## Searching over share of O replaced by F for a target maximum gap near the Fermi level in SnO2 (Pbcn)

The task is to find the share of O replaced by F at which SnO2 (Pbcn) has a maximum gap near the Fermi level of 2.10 eV. A result within 0.05 eV counts. We use r2SCAN in VASP. We can only run the calculation at a fixed set of settings. These are 0, 3.12, 6.25 and 12.5 %.

Our starting point is 3.12 %. There the value is 1.82 eV. Too low. We need a second point to see which way the value moves. At 0 % it is 2.10 eV. The result lies within the tolerance. The search is over after two runs.